The density of HgS (P6_3mc) as a function of strain along [11-20] under uniaxial stress

The question here: at what strain along [11-20] under uniaxial stress does the density of HgS (P6_3mc) reach 7.742 g/cm³, within 0.005 g/cm³? We answer it with Stillinger-Weber calculations in LAMMPS. Keep in mind that the runs are limited to -2, -1, 0, +1 and +2 %.

Our first calculation is at +1 %, and it gives 7.662 g/cm³.

We are too low at the moment. Recall that stretching a crystal usually lowers its density. Following that, we try -1 % next, which gives 7.713 g/cm³.

Going by a straight line through the two latest runs, the target sits at about -2.1 %. We run at -2 % and obtain 7.739 g/cm³.

This lands close enough to 7.742 g/cm³, and we stop.